The electron affinity of Cd4Te2SeS (Cm) should reach 4.285 eV within 0.030 eV. The thickness of a film with (010) faces is varied to find the point. Method: PBEsol, program: GPAW 26.7.0. Calculations can be done for 4.4, 6.6, 8.8 and 11 Å and for no other settings.

The search starts at 6.6 Å, which gives 4.011 eV. Below target. With one point the trend is unknown, so 4.4 Å is tried next. Result: 3.623 eV.

That step went the wrong way. Turning back to 11 Å gives 4.265 eV. This lies within the tolerance. The search ends.